My aim was a crystal with a minimum direct gap of 1.023 eV, within 0.060 eV, chosen from 10 crystals of four elements. I calculated each candidate's minimum direct gap in turn with HSE06 in the unnamed code. The structures themselves come from an earlier relaxation with PBEsol. Here is the mean atomic mass of each candidate, known in advance:

| candidate | structure | mean atomic mass (u) |
|---|---|---|
| LaTaSn2O6 | Pmm2 | 65.3 |
| NaScZn4N4 | P2/m | 38.5 |
| Cd6Te3SeS2 | P31m | 100.0 |
| Y2AlGaN4 | R3m | 41.3 |
| LiAlCo4Se8 | F-43m | 64.4 |
| LaLuIn2O6 | R32 | 64.0 |
| K2TaVO6 | Fm-3m | 40.6 |
| Cs2GePbI6 | Fm-3m | 130.7 |
| Al2Ga2SbAs3 | Amm2 | 67.5 |
| Mg2ZrTiO6 | Fm-3m | 28.4 |

In earlier results for crystals of four elements, a higher mean atomic mass is mostly paired with a smaller minimum direct gap. I used that pattern to decide which candidate to try. First up is NaScZn4N4, with a minimum direct gap of 2.088 eV. The value is too high, so the next candidate has a higher mean atomic mass: Al2Ga2SbAs3, at 67.5 u, giving 1.114 eV. Since the value is too high, I chose Cd6Te3SeS2, with a mean atomic mass of 100.0 u, which is higher. The result is 1.003 eV. This is the crystal I was looking for, and the search ends after three runs.